Which biaxial strain in the (0001) plane brings the volume per atom of CdPbTe2 (R-3m) to 31.957 Å³, give or take 0.030 Å³? The calculations below, done with PET-OMat-S in UPET 0.3.1, settle it. Keep in mind that calculations could only be done for -0.5, 0, +0.5 and +1 %.

I began at 0 % and got 32.022 Å³. The value so far is too high. Since stretching a crystal usually gives it more volume, the next setting to try is -0.5 %, which gave 31.865 Å³. The search ends without a match. Results for -0.5 % and 0 % bracket 31.957 Å³, yet both miss the tolerance. Of the two, 0 % is closer (32.022 Å³). A linear estimate puts the target at about -0.21 %.